Matching a wanted density of states near the Fermi level with one of the crystals that contain lanthanum

We look for a density of states near the Fermi level of 0.542 states/eV per atom, within 0.020 states/eV per atom, among 13 crystals that contain lanthanum, calculating one candidate at a time with LDA in Quantum ESPRESSO 7.5. The structures used here come from an earlier relaxation with PBE, a different method.

We already have the mean atomic mass for all of them, as listed below.

| candidate | mean atomic mass (u) |
|---|---|
| LaRu2P2 (I4/mmm) | 80.6 |
| LaFeO3 (cubic perovskite) | 48.6 |
| LaZnSbS (P4/nmm) | 89.5 |
| LaAl2Ge2 (P-3m1) | 67.6 |
| LaAgAu (P-6m2) | 147.9 |
| LaCuAg (P-6m2) | 103.4 |
| LaZnAg (P-6m2) | 104.1 |
| LiLaAg (P-6m2) | 84.6 |
| LaTiO3 (cubic perovskite) | 47.0 |
| LaC2 (I4/mmm) | 54.3 |
| LaMnO3 (cubic perovskite) | 48.4 |
| LaNi2 (cubic Laves) | 85.4 |
| LaNiAg (P-6m2) | 101.8 |

We can use a trend from earlier results: in crystals that contain lanthanum, a higher mean atomic mass usually comes with a higher density of states near the Fermi level.

Candidate one is LaZnAg, and its density of states near the Fermi level is 0.756 states/eV per atom. The result is above the target, so we move to a lower mean atomic mass. The crystal LiLaAg, at 84.6 u, gives 0.967 states/eV per atom. The rule of thumb fails for LiLaAg: its result moved away from the target. The mean atomic mass is not the whole story, so we go on. Since the value is too high, the next candidate has a lower mean atomic mass: LaMnO3 with 48.4 u, giving 0.244 states/eV per atom. A straight line through the last two results puts the target at a mean atomic mass of about 63.3 u. Of the crystals left, LaAl2Ge2 (67.6 u) comes nearest, and it gives 0.369 states/eV per atom. Too low. We pick a crystal with a higher mean atomic mass, LaRu2P2 (80.6 u), and get 0.539 states/eV per atom. This crystal meets the target within the tolerance, and the search ends after five runs.